We look for the strain along [001] under uniaxial stress that gives SnBi2Te4 (I-4m2) a mean nearest-neighbour distance of 3.143 Å, within 0.002 Å, using MACE-MPA-0 calculations in MACE 0.3.16. Keep in mind that calculations are possible at -1, -0.5, 0, +0.5 and +1 % only.

The first run, at 0 %, gives 3.125 Å.

So far the result is too low, and it is known that stretching a crystal usually moves its atoms apart. The search therefore continues with +0.5 % and obtains 3.134 Å.

Drawing a straight line through the last two results gives an estimate of about +1.00 %. We run at +1 %, the nearest available setting, and get 3.142 Å.

Since this is within the tolerance, no further runs are needed. In total the search took three runs.